**The biaxial strain in the (0001) plane needed for a given density of Ge (P6_3/mmc)**

This section finds the biaxial strain in the (0001) plane at which the density of Ge (P6_3/mmc) comes to 4.90 g/cm³, within 0.01 g/cm³, using calculations with SevenNet-l3i5 in SevenNet 0.13.0. Calculations are available only at 0, +1.2, +2.4 and +3.6 %.

At +1.2 %, the first calculation gives 4.97 g/cm³. So far the value is too high. It is known that stretching a crystal usually lowers its density, and this points to +2.4 % as the next setting. The calculation there gives 4.90 g/cm³. That is close enough to the target of 4.90 g/cm³, and the search stops here.